**A screen of crystals of space group P-4m2 that contain tellurium for a desired lattice parameter a**

The aim is to identify, among 10 crystals of space group P-4m2 that contain tellurium, one with a lattice parameter a of 4.3525 Å within 0.0200 Å, and to this end the candidates are calculated one at a time with SevenNet-l3i5 in SevenNet.

For all candidates the mean atomic mass is known in advance, as the following table shows.

```
candidate   mean atomic mass (u)
In3AuP2Te2                 107.3
Li2FeTe2                    65.0
In3AgP2Te2                  96.2
ZrSnTe4                    120.1
ZnBeTe2                     82.4
AgInTe2                    119.5
MgCdTe2                     98.0
Cd2TeSe                    107.8
Zn4TeSeS2                   66.5
LiIn3P2Te2                  83.6
```

Among crystals of space group P-4m2 that contain tellurium, a higher mean atomic mass has mostly gone together with a larger lattice parameter a in earlier results, which provides a guide for the search.

For the first candidate, AgInTe2, the result is 4.6330 Å. Because the value exceeds the target, MgCdTe2 is tried next, since its mean atomic mass of 98.0 u is lower. It returns 4.6385 Å. The result for MgCdTe2 moved away from the target, contrary to the rule of thumb, which shows that the mean atomic mass is not all that counts. The search nevertheless continues. With the value too high, the next choice is ZnBeTe2, which has a lower mean atomic mass of 82.4 u and gives 4.1838 Å. Drawing a straight line through the two most recent results places the target near a mean atomic mass of 88.2 u, so LiIn3P2Te2, the closest of those left at 83.6 u, is calculated next and yields 4.3303 Å. The result lies below the target, so the next candidate should have a higher mean atomic mass. This is In3AgP2Te2, whose mean atomic mass is 96.2 u, and it yields 4.3601 Å. In3AgP2Te2 meets the target with 4.3601 Å, and the search ends after five runs.